# Tuning the volume per atom of GaP (zinc blende) by biaxial strain in the (001) plane

At which biaxial strain in the (001) plane the volume per atom of GaP (zinc blende) reaches 19.730 Å³, within 0.030 Å³, is determined below by a series of PBEsol calculations in VASP 6.6.1. The available runs are restricted to the settings -2.25, -1.5, -0.75 and 0 %.

A first calculation at 0 % gives 20.071 Å³. As the current value is too high and stretching a crystal usually gives it more volume, the search moves to -1.5 %. The result there is 19.732 Å³. The value is within the tolerance of the target, so the search stops here, after two runs in total.